We want to find, among 13 crystals of space group I-4m2, one with a band gap of 2.7 eV (within 0.1 eV). Each candidate is calculated in turn using PBE+D3(BJ) in GPAW.

From earlier calculations, the volume per atom of each candidate is already known:

```
candidate	volume per atom (Å³)
Al2GaAs2P	22.045
Al3AsP2	21.107
AlGa2As3	23.052
Ti2CO2	12.510
Ga3BiAs2	25.888
Si2CO2	10.824
Al3As2P	21.942
Ga3As2P	22.293
GeSn2O2	19.661
In3As2P	27.414
ZnHg2SeS2	24.677
Hg2PbSeS2	30.197
Al2GaN3	10.974
```

Earlier results for crystals of space group I-4m2 suggest that a larger volume per atom usually goes with a smaller band gap, and we use that to guide the choice.

Starting with Ti2CO2, the calculated band gap is 0.9 eV. Too low, so the next choice is Si2CO2, whose volume per atom is smaller at 10.824 Å³. The result is 2.7 eV. This crystal matches the target within tolerance, which ends the search.